**Data for crystals of space group P2/m: locating a given Fermi velocity**

Calculations with PBE in GPAW are used to find, among 13 crystals of space group P2/m, one whose Fermi velocity is 2.27 ×10⁵ m/s within 0.20 ×10⁵ m/s. Candidates are taken one at a time. For each candidate, the volume per atom is already known from previous calculations and is tabulated below.

| candidate | volume per atom (Å³) |
|---|---|
| Ag3Pt | 17.2 |
| NbW3 | 16.5 |
| Ti2FeMo | 14.6 |
| Fe2CoCu | 11.7 |
| MnFe2Ni | 10.9 |
| TaNbMo2 | 16.8 |
| AgW3 | 16.4 |
| PtIr3 | 15.1 |
| AlCoCu2 | 12.0 |
| Ni3Pt | 12.4 |
| Fe2NiPt | 12.8 |
| Ta2VMn | 15.3 |
| AlCu2Ag | 14.3 |

Earlier results for crystals of space group P2/m show that those with a larger volume per atom mostly have a higher Fermi velocity. This trend, which holds for crystals of space group P2/m, guides the choice of candidates.

First, NbW3 is calculated, giving a Fermi velocity of 7.51 ×10⁵ m/s. The result is above the target, which points to a crystal with a smaller volume per atom. Fe2CoCu, whose volume per atom is 11.7 Å³, gives 3.00 ×10⁵ m/s. On a straight line through the two latest results, the target corresponds to a volume per atom of about 10.9 Å³. Among the remaining candidates MnFe2Ni is nearest, with 10.9 Å³. Its value is 2.25 ×10⁵ m/s. This crystal matches the target within the tolerance and is the one sought.